# Searching crystals that contain silicon for one with the wanted bulk modulus

To find a crystal with a bulk modulus of 196.52 GPa (within 6.00 GPa) among 9 crystals that contain silicon, I ran PBEsol calculations in the unnamed code, one candidate after another. For each candidate, the mean nearest-neighbour distance is known from earlier work, and I've listed it below.

```
candidate,mean nearest-neighbour distance (Å)
Cd2SiSnP4 (I-4),2.3616
LaPt2Si2 (I4/mmm),2.6101
SiGe2Pb3 (P3m1),2.7090
TaSi2 (Fddd),2.5396
TaNi2Si2 (I4/mmm),2.3340
Ti3MoSi2 (P-3m1),2.5627
MoSiC2 (R3m),1.9235
Ni6SiGe2 (P-62m),2.3272
ThLaPt4Si4 (Cmmm),2.5817
```

Within crystals that contain silicon, earlier results point to a lower bulk modulus for those with a larger mean nearest-neighbour distance in most cases, so I used that as a guide.

I started with SiGe2Pb3, which came out at 43.31 GPa. The value falls short, which calls for a smaller mean nearest-neighbour distance. MoSiC2, with 1.9235 Å, gave 223.86 GPa. Being above the target, this pointed towards a larger mean nearest-neighbour distance, so I took Ni6SiGe2 next, with a mean nearest-neighbour distance of 2.3272 Å, and got 187.32 GPa. I've come to the end of the search without finding a match. Going by the results so far and the rule we've been searching by, the crystal we want should have a mean nearest-neighbour distance between 1.9235 Å and 2.3272 Å, but none of the candidates I haven't yet tried falls in that range. Over three runs in all, the nearest I got was Ni6SiGe2, at 187.32 GPa.